For MgZnO2 (P3m1), the question was at which biaxial strain in the (0001) plane its mean nearest-neighbour distance would equal 1.9571 Å, to within 0.0008 Å. Runs with WC in Quantum ESPRESSO were made to answer it. Runs were possible at -2.25, -1.5, -0.75 and 0 % and at no intermediate or further settings.

Starting at 0 %, the first result was 1.9726 Å.

The value so far was too high. Since stretching a crystal usually moves its atoms apart, the next run used -1.5 %, which gave 1.9621 Å.

A straight line through the last two runs reached the target at about -2.21 %. The nearest available setting was -2.25 %, which gave 1.9566 Å.

This was within the tolerance, and the search ended there.

All runs described above are listed below in the order in which they were carried out.

\begin{tabular}{lr}
\hline
strain (\%) & mean nearest-neighbour distance (Å) \\
\hline
0 & 1.9726 \\
-1.5 & 1.9621 \\
-2.25 & 1.9566 \\
\hline
\end{tabular}